The question is at which pressure the lattice parameter c of ScGaSi2O7 (C2) reaches 4.612 Å, within 0.006 Å. I answered it with PBEsol calculations in VASP 6.6.1. We can run the calculations at 0, 5, 10 and 15 GPa and at no other setting.

I started at 0 GPa, which gives 4.655 Å. So far the value is too high. The next setting follows from the fact that pressure usually shortens the lattice parameters, which points to 5 GPa. Its result is 4.610 Å. That result is within the tolerance of the target, which ends the search.